Among 13 point defects in crystals that contain indium, a crystal with a change in volume per atom of 3.890 % is sought, with a tolerance of 0.100 %. Each candidate is calculated in turn, using GFN1-xTB in tblite.

Earlier calculations give the distance to the site's neighbours of every candidate. These values are collected in the table below.

```
candidate    crystal structure                                            defect  mean distance to neighbours (Å)
In2AsP                   P-4m2                                            25% Sn                           2.7577
GaInAsP                   P3m1                                          12.5% Hg                           2.5700
Al2GaIn2P5                 R3m                        Ge-doped, cell of 40 atoms                           2.3959
Al3In5AsP7                  Cm                                            10% Pb                           2.6944
Al4In3As3P4                R3m                        Se-doped, cell of 42 atoms                           2.4855
GaIn5P6                   P3m1                                          6.67% Sn                           2.5206
AlGa2In3P6                P3m1                        Si-doped, cell of 36 atoms                           2.2982
Al2In5AsP6                Imm2                                            10% Sn                           2.5392
AlIn4As2P3                 R3m                         S-doped, cell of 30 atoms                           2.5984
In4SbAs3                 P-43m                        Te-doped, cell of 32 atoms                           2.8539
In4As3P                   Pmm2  8.33% S, +3.6% biaxial strain in the (001) plane                           2.6351
Ga2InAsP2                I-4m2                        Te-doped, cell of 30 atoms                           2.6995
AlIn3P4                    R3m                        Zn-doped, cell of 32 atoms                           2.5691
```

Among point defects in crystals that contain indium, a larger distance to the site's neighbours mostly goes with a larger change in volume per atom, as earlier results show. The search uses this to choose the next candidate. The first candidate is Te-doped Ga2InAsP2. Its change in volume per atom comes out as 2.969 %. A result that is too low calls for a larger distance to the site's neighbours. The candidate In2AsP with 25% Sn has 2.7577 Å. It yields 3.848 %. This crystal is therefore the one that was sought.